# Finding a set density among crystals of space group P6_3/mmc

This search covers 10 crystals of space group P6_3/mmc. The target density is 5.829 g/cm³, within 0.300 g/cm³. Candidates are calculated one after the other with PBE+D3(BJ) in VASP 6.6.1. Known mean atomic mass of the candidates:

| candidate | mean atomic mass (u) |
|---|---|
| Cr | 52.0 |
| WSe2 | 113.9 |
| Ca | 40.1 |
| Y | 88.9 |
| HfB4 | 44.3 |
| GaSe | 74.3 |
| Rb | 85.5 |
| AlN | 20.5 |
| Ag | 107.9 |
| As2Te | 92.5 |

The choice uses a trend seen before in crystals of space group P6_3/mmc. Crystals of this kind with a higher mean atomic mass mostly have a higher density.

Start with Y. The run gives 4.768 g/cm³. Too low. So the next candidate has a higher mean atomic mass. This is As2Te, at 92.5 u. Result: 5.642 g/cm³. This crystal meets the target. The search is complete.